Volume per atom of SiC (zinc blende) as a function of share of C replaced by Ge, and where it meets the target

Using PBEsol in GPAW, I looked for the share of C replaced by Ge that brings the volume per atom of SiC (zinc blende) to 15.0 Å³, to within 0.6 Å³. I should say that runs are possible at 0, 25, 50, 75 and 100 % and at nothing in between.

The first run was at 0 %, with a result of 10.4 Å³.

Next comes 25 %, with a result of 12.7 Å³. The reason for this choice is that the first run, at an end of the available settings, gave a value that was too low, which leaves only one side open.

Going by a straight line through the last two points, the target should be reached near 50 %. The nearest available setting, 50 %, gave 15.0 Å³.

This result is close enough to 15.0 Å³, so no further runs are needed. The search took three runs in total.